Matching a target density among crystals that contain zirconium

The target was a density of 6.89 g/cm³, within 0.20 g/cm³, among 13 crystals that contain zirconium. Each candidate was calculated separately with PET-OMat-S in UPET.

The mean atomic mass was already known for every candidate, as listed below.

| candidate | structure | mean atomic mass (u) |
|---|---|---|
| Zr2Hf2CN3 | C2/m | 74 |
| ZrIrMo2Si4 | Pm | 73 |
| ZrVN2 | Imm2 | 43 |
| ZrNb5N6 | P-3m1 | 53 |
| Zr3HfTiN5 | Imm2 | 57 |
| Ba2ZrTiO6 | Pmm2 | 51 |
| ZrTaNb2Si8 | C222 | 57 |
| ZrHf2SiO8 | I-4m2 | 50 |
| Zr3Au | Pm-3n | 118 |
| ZrSnSe2S2 | Cmmm | 72 |
| ZrMoP2 | Imm2 | 62 |
| ZrPt | CsCl type | 143 |
| ZrVN2 | P4/mmm | 43 |

In earlier results for crystals that contain zirconium, those with a higher mean atomic mass had mostly shown a higher density. The candidates were selected on this basis. Calculation began with Zr2Hf2CN3, whose density came out at 10.15 g/cm³. The result exceeded the target, and ZrVN2 (P4/mmm), whose mean atomic mass was 43 u, was chosen for its lower mean atomic mass. It gave 6.57 g/cm³. This was too low, so a crystal with a higher mean atomic mass came next: ZrHf2SiO8, with 50 u. It gave 6.83 g/cm³. With this result, the crystal that had been sought was found after three runs.